The question is which of the 10 crystals of space group P3m1 that contain selenium reaches a formation energy of -0.8450 eV/atom within 0.0400 eV/atom. Each candidate gets its own calculation with PBEsol in VASP.

Known beforehand is the mean atomic mass of every candidate:

| candidate | mean atomic mass (u) |
|---|---|
| Mg3CdSe2S2 | 51 |
| CaZn3SeS3 | 51 |
| Zn2HgTeSe2 | 103 |
| FePb2TeSe2 | 126 |
| HgPbSe2 | 141 |
| Mg2ZnCdSe4 | 68 |
| CdSnSeS | 86 |
| Zn5HgTe3Se3 | 96 |
| Mg4Hg2TeSe5 | 85 |
| CaHgSeO | 84 |

In crystals of space group P3m1 that contain selenium, mean atomic mass and formation energy mostly rise together, according to earlier results. So a higher mean atomic mass points to a higher formation energy. This guides the choice. CaHgSeO goes first and gives -1.3746 eV/atom. Since this falls short of the target, the search moves to a higher mean atomic mass. FePb2TeSe2 has 126 u and gives -0.1842 eV/atom. A straight line through the last two results reaches the target at a mean atomic mass near 103 u. The closest candidate still left is Zn2HgTeSe2 (103 u), which gives -0.4148 eV/atom. The result lies above the target. Next is Mg4Hg2TeSe5, with a lower mean atomic mass of 85 u. It gives -0.8326 eV/atom. This crystal is the one sought. No further candidates need checking.